This section determines, by r2SCAN calculations in the unnamed plane-wave code, the volume per atom for which the pressure of P (fcc) is −16.8 GPa, within 2.0 GPa. The admissible settings for a run are limited to 12.884, 13.471, 15.814, 16.399 and 28.926 Å³.

The initial run is made at 13.471 Å³ and gives 9.4 GPa. At this stage the result was too high. It is known that a smaller volume means a higher pressure. Accordingly, the search moved to 16.399 Å³, where the calculated value was −8.3 GPa. Since the last step moved toward the target without reaching it, the setting is taken further, to 28.926 Å³, giving −16.8 GPa. This result lies within the tolerance, and the search ended.